# Searching among crystals of space group C2 that contain arsenic for a target band gap

The aim is to find which of 10 crystals of space group C2 that contain arsenic has a band gap of 0.567 eV, within 0.100 eV. The band gap is calculated for one candidate at a time with r2SCAN in GPAW. The calculations used crystal structures that had been relaxed beforehand with PBEsol.

The candidates and their known mean atomic masses are listed in the table.

| candidate | mean atomic mass (u) |
|---|---|
| Cd2Ge2BiAs2P | 94.98 |
| LiScAs2O7 | 28.52 |
| Ga2In4As5P | 83.69 |
| LiGaAs2O7 | 30.77 |
| Cd2Ge2As3P | 78.23 |
| AlGa2SbAs2 | 73.01 |
| Al2Ga4SbAs4P | 65.44 |
| AlGa2As2P | 57.87 |
| VZnAs | 63.75 |
| VInAs | 80.23 |

The choice was guided by earlier results for crystals of space group C2 that contain arsenic, among which those with a higher mean atomic mass mostly have a smaller band gap.

1. The first calculation, for Ga2In4As5P, gives 0.381 eV.
2. This is too low, so a crystal with a lower mean atomic mass is next: Cd2Ge2As3P, whose mean atomic mass is 78.23 u. It gives 0.400 eV.
3. A straight line through the last two results puts the target at a mean atomic mass of about 30.24 u. Of the remaining candidates, LiGaAs2O7 comes nearest (30.77 u), and it gives 3.510 eV.
4. The last two results give a linear estimate of about 75.68 u for the mean atomic mass. Among the candidates left, AlGa2SbAs2 is closest with 73.01 u, and its result is 1.015 eV.

To reach the target of 0.567 eV, the search rule and the values obtained so far call for a mean atomic mass in the range 73.01 u to 78.23 u. The untried candidates all lie outside this range, and for this reason no further runs were made. The best result remains that of Cd2Ge2As3P, 0.400 eV.